This search looks for the pressure that brings the density of PtSnS4 (P2/m) to 6.665 g/cm³, to within 0.020 g/cm³, using PET-OMat-S+D3(BJ) calculations in UPET 0.3.1. Runs are available only at the following settings: 0, 1, 2 and 4 GPa.

At 1 GPa, the first run yields 6.316 g/cm³. It is known that pressure raises the density. As the value so far is too low, 4 GPa is the appropriate next setting. It yields 6.660 g/cm³. This is within the tolerance of the target, and the search ends after two runs.